The task is to find, among 12 films with (001) faces that contain nickel, one whose density of states near the Fermi level equals 1.159 states/eV per atom within 0.040 states/eV per atom. Each candidate is calculated in turn with Quantum ESPRESSO at the PBEsol level. The mean nearest-neighbour distance of each candidate is known from earlier calculations and is listed in the following table.

```
candidate	crystal structure	film	mean nearest-neighbour distance (Å)
NiAu(001)	C2/m	4.3 Å	2.50
NiPd3(001)	C2/c	6.6 Å	2.58
Co3Ni2(001)	C2/m	11.6 Å	2.40
Ni4Mo(001)	I4/m	5.3 Å	2.41
Ni3Cu2O5(001)	–	10 Å, Cu at the surface	1.98
Ni2Cu3(001)	C2/m	7.9 Å	2.41
MnFeNi2(001)	–	9 Å, Mn at the surface	2.44
FeNi2Ru(001)	–	9 Å, Ru at the surface	2.48
NiGe(001)	Pnma	11.5 Å	2.33
CoNi2Si3(001)	–	8 Å, Co at the surface	2.24
NiPd2RuGe2(001)	P-4m2	12.8 Å	2.47
VNiAg(001)	–	8 Å, Ag at the surface	2.46
```

In earlier results for films with (001) faces that contain nickel, the mean nearest-neighbour distance and the density of states near the Fermi level mostly rise together: a larger mean nearest-neighbour distance is accompanied by a higher density of states near the Fermi level. The choice of candidates follows this trend.

The first candidate is NiAu(001), and its density of states near the Fermi level comes out as 1.514 states/eV per atom. The value exceeds the target. Next, Co3Ni2(001) is chosen for its smaller mean nearest-neighbour distance (2.40 Å), and 1.175 states/eV per atom is obtained. This crystal is accordingly taken as the one that was looked for, and no further crystals are examined.